At which pressure does the change in volume per atom of AlIn4P5 (Imm2) come to -2.7 %, within 0.3 %? We answer this with PBE calculations in GPAW 26.7.0. Calculations are available only at 2, 4, 6 and 8 GPa.

The calculation at 4 GPa, the starting point, gives -5.3 %. The value is too low. One run cannot indicate the direction, so we add a second run at 8 GPa, which gives -9.4 %. From the last two runs, a linear estimate puts the target at about 1.5 GPa. The closest available setting is 2 GPa, which gives -2.9 %. With this, the search for -2.7 % is complete after three runs.